This search looks for the biaxial strain in the (0001) plane at which C (R-3m) has a mean nearest-neighbour distance of 1.3937 Å, within 0.0030 Å. Each run uses LDA in VASP. Runs are available only at -4.5, -3, -1.5 and 0 %.

The first run, at 0 %, gives 1.4140 Å. So far the result is too high. Because stretching a crystal usually moves its atoms apart, the search moved to -3 %. That run gave 1.3716 Å. The last two runs, joined by a straight line, point to about -1.4 %. The next run is at -1.5 %, the nearest setting. It gives 1.3928 Å. No further runs are needed. The tolerance is met.

All runs are listed below in the order they were made.

```
strain (%),mean nearest-neighbour distance (Å)
0,1.4140
-3,1.3716
-1.5,1.3928
```